Objective: identify which of 9 carbon-doped crystals that contain nitrogen has a substitution energy of 1.47 eV, within 0.10 eV. The substitution energy is calculated with PBE in the unnamed plane-wave code, one candidate at a time.

Change in volume per atom for each candidate, from earlier calculations:

| candidate | crystal structure | defect | change in volume (%) |
|---|---|---|---|
| TaNbN2 | Imm2 | C-doped, cell of 32 atoms | 0.259 |
| Al2Ga2AsPN2 | P2 | C-doped, cell of 32 atoms | -3.309 |
| Ge3N4 | Fd-3m | C-doped, cell of 28 atoms | 0.985 |
| ZrHfN2 | P-1 | C-doped, cell of 32 atoms | 0.472 |
| AlGaIn5N7 | R3m | C-doped, cell of 42 atoms | 0.268 |
| La2PN | R-3m | C-doped, +1% biaxial strain in the (0001) plane, cell of 28 atoms | 0.510 |
| ScAlGa4N6 | Cm | C-doped, cell of 36 atoms | 0.744 |
| Al3GaIn2N6 | P3m1 | C-doped, cell of 36 atoms | 0.988 |
| AlGa3In2N6 | P3m1 | C-doped, cell of 36 atoms | 0.690 |

The choice of candidate follows a trend seen in earlier results for carbon-doped crystals that contain nitrogen. There, a larger change in volume per atom mostly comes with a higher substitution energy.

Starting with C-doped La2PN, the calculated substitution energy is 3.07 eV.

The last value is too high. Moving to a smaller change in volume per atom, the next candidate is C-doped TaNbN2, with 0.259 %. It gives 1.50 eV.

This crystal is the one sought. The search is complete.